## The transverse speed of sound of crystals that contain rubidium: a search for a set value

We look for a transverse speed of sound of 2.19 km/s, within 0.08 km/s, among 9 crystals that contain rubidium. Each candidate is calculated separately. The method is MACE-MPA-0, the program MACE.

The table shows the mean nearest-neighbour distance for each candidate. These values come from earlier calculations.

| candidate | mean nearest-neighbour distance (Å) |
|---|---|
| RbSn2As3O12 (R-3) | 1.822 |
| RbNaO2 (Pmmn) | 2.094 |
| CsRbK2Nb4O12 (I4/mmm) | 2.216 |
| RbPt2S3 (R-3m) | 2.545 |
| RbOs2S6 (Fd-3m) | 2.453 |
| RbLaAu4O8 (I-4) | 2.123 |
| Rb2SnBr6 (Fm-3m) | 2.931 |
| RbYHf2O6 (P4/mmm) | 2.208 |
| RbK3SeS4 (R3m) | 2.771 |

The mean nearest-neighbour distance helps us here. In earlier results for crystals that contain rubidium, crystals with a larger mean nearest-neighbour distance mostly had a lower transverse speed of sound.

Our first choice is RbK3SeS4. The calculated transverse speed of sound is 1.69 km/s.

The result is too low. A crystal with a smaller mean nearest-neighbour distance should help. We choose RbPt2S3, at 2.545 Å, and get 1.44 km/s.

The rule of thumb did not work for RbPt2S3. Its result lies further from the target. The mean nearest-neighbour distance is only part of the story. We go on. Since the value is too low, the next candidate is CsRbK2Nb4O12, with a smaller mean nearest-neighbour distance of 2.216 Å. Its result is 4.44 km/s.

Linear estimate puts the mean nearest-neighbour distance at about 2.463 Å, so RbOs2S6 (2.453 Å) is next. It gives 2.21 km/s.

That is close enough. RbOs2S6 gives 2.21 km/s, which matches the target of 2.19 km/s.